Log: screening crystals of three elements by band gap

Using PBEsol+D3(BJ) in GPAW, I compute the band gap of one candidate after another among 9 crystals of three elements until one is at 0.48 eV to within 0.10 eV. From earlier calculations I already have the formation energy of each candidate:

```
candidate     structure  formation energy (eV/atom)
BeHgS2              R3m                       −0.59
B12AsP              R3m                       −0.22
LiHF2              R-3m                       −2.37
Ag3IO             Pm-3m                       −0.09
Ga2InN3            P3m1                       −0.36
Mg2PBr              R3m                       −0.77
Ga3Sb2As          P-4m2                       −0.12
AlAuTe2           I-42d                       −0.15
LiTlC      half-Heusler                        0.71
```

For crystals of three elements, earlier results suggest that when the formation energy is higher, the band gap is mostly smaller. That guides my next pick.

First run: Ag3IO, with a band gap of 0.00 eV. Too low. I moved to B12AsP, whose formation energy is lower (−0.22 eV/atom), and got 2.49 eV. Above target. Next candidate: Ga3Sb2As, formation energy −0.12 eV/atom, which is higher. It gives 0.21 eV. That is too low, so next is a crystal with a lower formation energy: AlAuTe2, at −0.15 eV/atom. It gives 0.43 eV. This is within tolerance, so the search ends here after four runs.